The target is an ionisation energy of 5.9 eV within 0.1 eV. Candidates are 12 films with (11-20) faces, calculated successively with LDA in SIESTA. The calculations use structures previously relaxed with r2SCAN. Each candidate's band gap, taken from earlier calculations, is listed in the table.

```json
[
  {"candidate": "Pb2TeS(11-20)", "crystal structure": "R-3m", "film": "8.9 Å", "band gap (eV)": 1.081},
  {"candidate": "Ge4SnTe4Se(11-20)", "crystal structure": "R3m", "film": "6.3 Å", "band gap (eV)": 0.743},
  {"candidate": "LiTaO2(11-20)", "crystal structure": "P6_3/mmc", "film": "7.2 Å", "band gap (eV)": 0.223},
  {"candidate": "YH2Cl(11-20)", "crystal structure": "P6/mmm", "film": "15.2 Å", "band gap (eV)": 0.564},
  {"candidate": "YAlO3(11-20)", "crystal structure": "R-3c", "film": "7.9 Å", "band gap (eV)": 3.991},
  {"candidate": "Ga2In3As5(11-20)", "crystal structure": "R3m", "film": "6.3 Å", "band gap (eV)": 0.455},
  {"candidate": "Ga2InB2Sb5(11-20)", "crystal structure": "R3m", "film": "4.1 Å", "band gap (eV)": 1.131},
  {"candidate": "SrBi2O6(11-20)", "crystal structure": "P-31m", "film": "11.1 Å", "band gap (eV)": 0.687},
  {"candidate": "AlGa2SbAs2(11-20)", "crystal structure": "P3m1", "film": "10.3 Å", "band gap (eV)": 0.671},
  {"candidate": "Ga2In3As3P2(11-20)", "crystal structure": "R3m", "film": "6.2 Å", "band gap (eV)": 0.489},
  {"candidate": "InGaZnO4(11-20)", "crystal structure": "R3m", "film": "6.6 Å", "band gap (eV)": 1.644},
  {"candidate": "Al3Ga2As5(11-20)", "crystal structure": "R3m", "film": "4.0 Å", "band gap (eV)": 1.853}
]
```

The choice is guided by earlier results for films with (11-20) faces: those with a larger band gap mostly have a higher ionisation energy.

The calculation begins with Pb2TeS(11-20) and yields 4.8 eV. The value is too low. Al3Ga2As5(11-20), with a larger band gap (1.853 eV), gives 5.6 eV. To raise the result, the next candidate has a larger band gap: YAlO3(11-20) at 3.991 eV, yielding 6.7 eV. No untried candidate has a band gap between 1.853 eV and 3.991 eV, the interval implied by the results so far and by the rule guiding the search. The search therefore ends without a match. The closest result is 5.6 eV, for Al3Ga2As5(11-20).